Here the shear strain between [0001] and [11-20] serves as the setting to be tuned. The goal is a minimum direct gap of 1.841 eV for ScAlGaN3 (P3m1), within 0.008 eV, as calculated with PBEsol in VASP. The available runs cover the settings 0, +1.8, +3.6 and +5.4 %. No other setting can be run.

A first calculation is made at 0 %. It yields 1.955 eV. The first run was made at an extreme setting. Its result was too high. This left only the settings on one side as candidates. The next choice was +1.8 %, which gave 1.897 eV. Following a straight line through the two latest results, the target should lie near +3.5 %. The run is made at +3.6 % and yields 1.846 eV. This value is within the tolerance. The search ends after three runs.